At which strain along [11-20] under uniaxial stress does the density of NbN (WC type) reach 8.398 g/cm³, within 0.009 g/cm³? Calculations with PBEsol in the unnamed code are used to answer this question. Calculations are available only at the following settings: -3, -2, -1 and 0 %.

A first calculation at 0 % yields 8.331 g/cm³. It is well established that stretching a crystal usually lowers its density. As the current result was too low, the setting −1 % was the sensible next choice, and it returned 8.378 g/cm³. The step helped but fell short, so the setting is pushed on to −2 %, giving 8.425 g/cm³. None of the available settings reproduces 8.398 g/cm³ within the tolerance. The two adjacent settings −2 % and −1 % give results on either side of it. The closest is −1 %, at 8.378 g/cm³, while a straight line drawn between the two results crosses the target at approximately −1.4 %.